The question here is which of the 13 crystals of four elements comes to a maximum zone-centre phonon frequency without LO shift of 771.2 cm⁻¹, to within 20.0 cm⁻¹. Calculations are done one candidate at a time, with PBE in VASP 6.6.1.

Values of volume per atom from earlier calculations are listed for every candidate below.

```
candidate            volume per atom (Å³)
Zn3Cd2SeS4 (R3m)                    23.17
Sr2Hf3PbO9 (P4/mmm)                 14.22
TaNbAg2O6 (R3)                      12.52
Al2GaInP4 (P-4m2)                   22.13
Tl3AsSe2S (Cm)                      31.10
Cs2YAgCl6 (Fm-3m)                   31.85
BiSbTe2Se (Cm)                      33.70
LaScGa2O6 (P4/mmm)                  11.42
Mg2Cd2SeS3 (Cmmm)                   20.20
LaLuSO2 (P3m1)                      21.93
MgCdPCl (Pmm2)                      27.17
AlGaCu2Se4 (P-3m1)                  23.16
KLaSn2O6 (P4/mmm)                   13.88
```

The choice was guided by earlier results for crystals of four elements: where the volume per atom is larger, the maximum zone-centre phonon frequency without LO shift is mostly lower. BiSbTe2Se is calculated first and gives 168.6 cm⁻¹. With the result too low, the next choice is Sr2Hf3PbO9, which has a smaller volume per atom (14.22 Å³). The calculation gives 767.1 cm⁻¹. As this is close enough to the target of 771.2 cm⁻¹, no further crystals were examined.